## Which of the crystals of three elements has the mean nearest-neighbour distance we want

To find, among 10 crystals of three elements, the one with a mean nearest-neighbour distance of 2.66 Å, within 0.04 Å, I calculated the candidates one by one using PBE in GPAW.

The mean atomic mass, which did not need calculating, is given for each candidate in the table below.

```json
[
  {"candidate": "SrMg2Sb2", "structure": "P-3m1", "mean atomic mass (u)": 76},
  {"candidate": "SiGe4Sn3", "structure": "P-43m", "mean atomic mass (u)": 84},
  {"candidate": "Ba3SrSb2", "structure": "Immm", "mean atomic mass (u)": 124},
  {"candidate": "TiIn3O6", "structure": "R3", "mean atomic mass (u)": 49},
  {"candidate": "SiGe5N8", "structure": "R-3m", "mean atomic mass (u)": 36},
  {"candidate": "TiPdSi2", "structure": "Pmn2_1", "mean atomic mass (u)": 53},
  {"candidate": "AlCu2Ag", "structure": "Heusler", "mean atomic mass (u)": 65},
  {"candidate": "LaVO4", "structure": "I4_1/amd", "mean atomic mass (u)": 42},
  {"candidate": "AlInS3", "structure": "R3c", "mean atomic mass (u)": 48},
  {"candidate": "LiSbSe2", "structure": "I4_1/amd", "mean atomic mass (u)": 72}
]
```

In earlier results for crystals of three elements, the ones with a higher mean atomic mass mostly have a larger mean nearest-neighbour distance too, so I picked candidates with that in mind.

To begin with I took SrMg2Sb2, which gave 2.99 Å. To bring the value down, the next candidate needed a lower mean atomic mass, so I took AlCu2Ag (65 u), which gave 2.64 Å. That matches 2.66 Å, so this crystal is the one the search was after.